We look for a crystal with an electron affinity of 3.68 eV, within 0.10 eV, among 12 sheets that contain aluminium. Candidates are calculated one at a time with r2SCAN, using the unnamed code.

For each candidate, the mean nearest-neighbour distance has been calculated before. These values are collected in the table below.

```
candidate      mean nearest-neighbour distance (Å)
Al2SeS                                       2.382
AlN                                          1.792
AlCl3                                        2.327
Al6Se5S                                      2.416
AlInSe2                                      2.553
AlClO                                        2.008
AlGaIn2Se4                                   2.550
AlF3                                         1.815
Al7GaTe2Se2S4                                2.378
GaAl3N4                                      1.798
GaAlN2                                       1.803
Ga3AlN4                                      1.814
```

Since earlier results for sheets that contain aluminium mostly pair a larger mean nearest-neighbour distance with a larger electron affinity, the mean nearest-neighbour distance of each candidate serves as a guide to its electron affinity.

Starting with GaAlN2, the calculated electron affinity is 2.34 eV. Since the value is too low, the next choice is AlCl3, with a larger mean nearest-neighbour distance of 2.327 Å. The result is 2.00 eV. Against expectation, AlCl3 lies further from the target. The mean nearest-neighbour distance alone does not decide the outcome, so the search goes on. Since the value is too low, the next choice is AlInSe2, with a larger mean nearest-neighbour distance of 2.553 Å. The result is 3.64 eV. The result lies within the tolerance, which makes this the crystal the search set out to find.